The aim was to find, among 11 crystals that contain aluminium, a crystal whose formation energy equals -2.91 eV/atom to within 0.10 eV/atom. Each candidate was calculated in turn using RPBE in SIESTA 5.4.2. Prior calculations have established the volume per atom of all the candidates, and we summarise them as follows.

| candidate | structure | volume per atom (Å³) |
|---|---|---|
| Al4CuPt | I422 | 16.0 |
| Al5AgSe8 | F-43m | 23.3 |
| AlGa6InP8 | Pm | 22.4 |
| Al5NiCu2Rh2 | C2/m | 14.4 |
| Ba2NbAlO6 | Fm-3m | 13.3 |
| ScAlN2 | Pna2_1 | 12.6 |
| VAlCu4O8 | P2/m | 10.6 |
| Al2O3 | R-3c | 8.9 |
| TaAl2 | P6/mmm | 16.5 |
| Al2PN | R3m | 15.6 |
| Al2Ni | P-3m1 | 14.0 |

Among crystals that contain aluminium, earlier results show that a larger volume per atom generally goes with a higher formation energy. This trend guided the choice of candidates.

The search started with AlGa6InP8, yielding -0.42 eV/atom.

With the result above the target, the search moved to VAlCu4O8, whose volume per atom is smaller at 10.6 Å³, and obtained -1.19 eV/atom.

The result lies above the target. The next candidate, Al2O3, has a smaller volume per atom (8.9 Å³) and gave -2.82 eV/atom.

As the value lies within the tolerance, this is the crystal sought, found after three runs.